Among 11 crystals of space group Cm, a crystal is sought whose minimum direct gap is 1.5 eV, within 0.1 eV. Each candidate is calculated in turn with HSE06, using the unnamed plane-wave code. The crystal structures had been relaxed beforehand with a different method, PBE. Known values of the mean atomic mass for the candidates are as follows.

| candidate | mean atomic mass (u) |
|---|---|
| Cd7HgSe2S6 | 83.61 |
| MgCd3O4 | 53.19 |
| Mg7HgSe2S6 | 45.06 |
| LaScTa2O8 | 56.15 |
| AlGaO3 | 28.94 |
| Sc2AlGaInN5 | 37.15 |
| Zn5CdO6 | 44.61 |
| SiC11 | 13.35 |
| SiGe11 | 68.92 |
| ZrTi3O8 | 30.23 |
| Sc2GaInO6 | 37.04 |

For crystals of space group Cm, previous results indicate that the minimum direct gap is mostly smaller where the mean atomic mass is higher. Candidates are chosen accordingly.

The search begins with Sc2AlGaInN5. Its minimum direct gap is calculated as 3.2 eV.

This is too high, so a crystal with a higher mean atomic mass is taken next: LaScTa2O8, whose mean atomic mass is 56.15 u. It gives 5.3 eV.

Against the rule of thumb, LaScTa2O8 lies further from the target. Other factors besides the mean atomic mass evidently play a part, and the search goes on. Since the result is too high, Cd7HgSe2S6 is chosen next for its higher mean atomic mass of 83.61 u. The result is 1.6 eV.

This lies within the tolerance of the target, and the crystal is the one looked for. The search ends after three runs.